## Mean nearest-neighbour distance of BaZr2PbO6 (Pmm2) as a function of biaxial strain in the (001) plane

For BaZr2PbO6 (Pmm2), the aim is a mean nearest-neighbour distance of 2.2221 Å within 0.0010 Å, reached by varying the biaxial strain in the (001) plane. The runs use PW91 in SIESTA 5.4.2. Runs can be carried out at 0, +1, +2 and +3 %, and at no other setting.

A first calculation at 0 % yields 2.2106 Å.

It is known that stretching a crystal usually moves its atoms apart. As the result so far is too low, the search moves to +1 %, where the value is 2.2217 Å.

This satisfies the tolerance, which concludes the search.